This search looks for the thickness of a film with (110) faces at which the mean nearest-neighbour distance of AgGaS2 (I-42d) equals 2.308 Å, to within 0.002 Å. All runs are done with r2SCAN in the unnamed code. A run can be set up at 6, 10, 14 and 18 Å, but not at any other setting.

Starting at 14 Å, the calculation gives 2.319 Å. This is above the target, and one run cannot tell which way to move. A second run at 6 Å gives 2.283 Å.

The target is enclosed by the runs at 6 Å and 14 Å. The next run, at 10 Å, lies between them and gives 2.307 Å. That meets the target within the tolerance, so the search finishes with three runs.

The table below lists every run described above, in the order in which it was made.

| thickness (Å) | mean nearest-neighbour distance (Å) |
|---|---|
| 14 | 2.319 |
| 6 | 2.283 |
| 10 | 2.307 |